Tuning the pressure to reach a chosen lattice parameter a for Ta2O5 (I4/mmm)

The exercise asked at which pressure the lattice parameter a of Ta2O5 (I4/mmm) reached 5.2656 Å, within 0.0020 Å. Calculations with MACE-MPA-0 in MACE were used to answer it. The available settings were 0, 2.5, 5 and 10 GPa, and no calculations were made between or beyond them.

At 0 GPa, the first calculation gave 5.2998 Å. At this stage the value was too high. It is known that pressure usually shortens the lattice parameters. The search therefore continued with 5 GPa, and the result was 5.2760 Å.

Moving the right way but not far enough, we took a further step to 10 GPa. It gave 5.2658 Å. The result was close enough to 5.2656 Å, within the tolerance, and the search stopped here.